Aim: among 10 sheets that contain hafnium, find one with an ionisation energy of 6.120 eV, within 0.040 eV. Candidates are calculated one by one with rev-vdW-DF2 in CP2K. The geometries used here were relaxed with PBE+D3(BJ) beforehand.

The band gap of every candidate is known from earlier calculations and listed below.

```
candidate            form  band gap (eV)
Zr2HfS6          2 layers          1.032
HfS2         single layer          1.278
Hf3Se5S      single layer          0.692
ZrHf2Ti2S10      2 layers          0.534
ZrHfN2Cl2    single layer          2.130
ZrHf2Se4S2   single layer          0.559
HfSe2            4 layers          0.461
HfPtS4           2 layers          0.988
ZrHfSn2S8        2 layers          1.220
Hf3TiS8      single layer          0.639
```

Since a larger band gap has mostly meant a higher ionisation energy for sheets that contain hafnium in earlier results, the next candidate is picked by its band gap.

Hf3TiS8 comes first. Its ionisation energy is 6.410 eV.

This is too high. The next candidate should have a smaller band gap. HfSe2, at 0.461 eV, gives 5.671 eV.

The linear estimate from the last two results is a band gap of about 0.569 eV. The closest remaining candidate is ZrHf2Se4S2, at 0.559 eV: 5.869 eV.

Outcome: none. By the search rule and the results so far, the band gap should lie between 0.559 eV and 0.639 eV. No remaining candidate has a band gap in that interval. The nearest value came from ZrHf2Se4S2 (5.869 eV).